Which of 10 crystals that contain silver has a longitudinal speed of sound of 3.580 km/s, within 0.070 km/s? To find out, we calculate the longitudinal speed of sound for one candidate after another with MACE-MPA-0 in MACE.

Each candidate's mean atomic mass is known in advance, as shown in the following table.

| candidate | mean atomic mass (u) |
|---|---|
| Cu5AgSn2 (Pm) | 83 |
| AlAgRhRu (F-43m) | 85 |
| Cu3AgAu2Sn2 (Amm2) | 116 |
| In3NiAg (P3m1) | 102 |
| AlCoAg (I4mm) | 65 |
| Ag2AuSn (P-6m2) | 133 |
| Ca2Ag2SbAs (Pmm2) | 82 |
| TiCuAgRu (P4mm) | 80 |
| AgPd2Sn (P4/mmm) | 110 |
| CuAgIrRu (P3m1) | 116 |

The choice is guided by a pattern seen in earlier results for crystals that contain silver: a higher mean atomic mass mostly comes with a lower longitudinal speed of sound.

1. A first calculation for AlCoAg gives a longitudinal speed of sound of 4.949 km/s.
2. Because the result is too high, we choose In3NiAg next, whose mean atomic mass of 102 u is higher. Its value is 3.548 km/s.

This crystal meets the tolerance, and the search closes after two runs.